### Choosing the strain along [100] under uniaxial stress at which Al3Ni2Pt (Fmm2) attains a required uniaxial stress

We want the strain along [100] under uniaxial stress at which Al3Ni2Pt (Fmm2) has a uniaxial stress of 5.04 GPa, within 0.50 GPa. To find it, runs are made with r2SCAN in VASP. Runs are possible at -2.4, -1.2, +1.2 and +2.4 % and at no other settings.

At +1.2 %, the starting point, the result is 2.57 GPa.

So far the result is too low. Given that more stretching needs more tensile stress, the setting on the side indicated is +2.4 %, and it yields 4.87 GPa.

That is close enough to the target to count, and the search ends here.